The aim is to find, among 13 crystals of three elements, a crystal whose minimum direct gap is 5.65 eV to within 0.20 eV. Candidates were calculated one after another using G0W0@PBE in VASP. Structural relaxation was carried out beforehand with PBE, and the resulting structures were used without further change.

The mean atomic mass is available for all candidates and is tabulated here.

```
candidate,mean atomic mass (u)
ScAl5N6 (R3),21.99
GeSiC2 (P6_3mc),31.18
K2SiF6 (Fm-3m),24.47
InAlN2 (P4/mmm),42.45
NbNO (I4_1md),40.97
Y2SeO2 (P-3m1),57.76
Al4AsP3 (P-43m),34.47
Na3Li3Sb2 (P3m1),41.66
Ga4As3P (Cm),66.83
Hf3TiO8 (P-4m2),59.28
Si6GeSn (R3m),44.98
BaLiP (P-6m2),58.41
Al3InSb4 (P-43m),85.35
```

Earlier results for crystals of three elements show that those with a higher mean atomic mass mostly have a smaller minimum direct gap. This tendency guides the choice of the next candidate.

1. Starting with BaLiP, the result is 1.24 eV.
2. The value lies below the target. GeSiC2, whose mean atomic mass is lower at 31.18 u, is therefore calculated next and gives 4.47 eV.
3. The next candidate is K2SiF6, selected for its lower mean atomic mass of 24.47 u, since the previous value was too low. Its result is 11.49 eV.

No untried candidate has a mean atomic mass in the range from 24.47 u to 31.18 u, which is where the results so far and the guiding rule place the wanted crystal. The search therefore stops here. The nearest value obtained was 4.47 eV, for GeSiC2.